For WGeO5 (I4mm), the pressure was varied to bring the mean nearest-neighbour distance to 1.8084 Å, within 0.0020 Å. Each run was a PBE calculation in VASP. For this question, the available settings were 0, 2, 4 and 8 GPa, and each run used one of these values.

The search began at 0 GPa, with a result of 1.8232 Å. At this point the value was too high. From physics, pressure usually brings the atoms closer together. Following this, 2 GPa was run next and gave 1.8138 Å. A linear estimate from the last two runs put the target at about 3.1 GPa. The closest setting available was 4 GPa, and the run there gave 1.8051 Å. In the end no available setting worked. The target, 1.8084 Å, was between the values from 2 GPa and 4 GPa, and both missed the tolerance. The best of these was 4 GPa at 1.8051 Å. A linear fit between the two results suggested about 3.2 GPa.